At which biaxial strain in its plane does the mean nearest-neighbour distance of ZrSnSe4 (single layer) reach 2.7062 Å, within 0.0010 Å? We answer this with PET-OMat-S calculations in UPET 0.3.1. Runs are only possible at the following settings: -1, 0, +1 and +2 %.

The search begins at 0 %, with a result of 2.7143 Å. It is well established that stretching a crystal usually moves its atoms apart. With the current value too high, the sensible next choice is -1 %, and it yields 2.7062 Å. With the result inside the tolerance around the target of 2.7062 Å, the search is complete.